## Target formation energy search in crystals of four elements

Goal: among 11 crystals of four elements, find one with a formation energy of -0.79 eV/atom within 0.10 eV/atom. Each candidate is calculated in turn with PBEsol using SIESTA 5.4.2.

Each candidate's volume per atom, known from earlier calculations, is shown in the table.

```
candidate,structure,volume per atom (Å³)
ScAl2InO6,P-3m1,10.737
CsRbSb2O6,Fm-3m,14.162
MgZnHg2Te4,Pmm2,33.399
GaAgSiSe4,I-4,25.045
AlIn3As3P,Pm,26.332
Ba2TiSnO6,Pmm2,13.591
Li2AgSbO4,P-6m2,13.114
Zn2AlCuS4,I-42m,18.987
InSnPS6,R3,20.286
In2Au2SnSb,P-4m2,24.752
AlGaIn2Sb4,Cm,32.046
```

Earlier results for crystals of four elements show that those with a larger volume per atom mostly have a higher formation energy. This guides the choice.

With CsRbSb2O6 as the starting point, the result is -1.43 eV/atom. Too low. Turning to a larger volume per atom, the next candidate is Zn2AlCuS4 (18.987 Å³), which gives -0.83 eV/atom. That matches the target of -0.79 eV/atom, so this is the crystal the search was looking for. Total: two runs.